We have been determining, by calculation with MACE-MPA-0 in MACE, which share of Mo replaced by W gives HfMoCN (P3m1) a lattice parameter c of 5.653 Å to within 0.004 Å. Only the settings 0, 33.3, 66.7 and 100 % were available for runs, and no values between them have been computed.

The search opened with a run at 66.7 %, which gave 5.680 Å. The result lay too high. To learn which way to move, we ran a second calculation at 0 %, giving 5.628 Å. From a linear estimate based on the last two runs we expected the target at about 32 %, so we ran at 33.3 %, the closest setting available, and obtained 5.654 Å. Since this is within the tolerance, the search was complete.